At which thickness of a hydrogen-capped film with (10-10) faces does the ionisation energy of SiGe (wurtzite) come to 4.26 eV, within 0.01 eV? Runs with PBEsol in GPAW with local orbitals were made to find out. These calculations used structures relaxed previously with r2SCAN. The set of settings was fixed in advance at 6.8, 10.1, 13.5 and 16.9 Å, so runs could be made at these values only.

The first run, at 6.8 Å, gave 4.41 eV. After the first run at an extreme setting gave a value that was too high, the search was limited to settings on one side. The result for 10.1 Å was 4.25 eV. The result fell within the tolerance, and no further runs were needed.